The biaxial strain in its plane is varied until the band gap of W2TeSe3 (single layer) equals 1.05 eV to within 0.02 eV. Each run is a calculation with LDA in PySCF 2.15.1. The atomic positions and cell parameters were fixed at the result of a preceding relaxation with PBE. The set of admissible settings is restricted to 0, +0.8, +1.6 and +3.2 %.

Starting at 0 %, the value obtained is 1.44 eV. At the extreme setting used first, the computed value is too high. The remaining settings lie on a single side, and +0.8 % is taken next. It gives 1.35 eV. From the last two points, a linear estimate puts the target at roughly +3.47 %. Using +3.2 %, the nearest available setting, the calculation gives 1.04 eV. The result matches the target within the tolerance, and the workflow stops after three runs.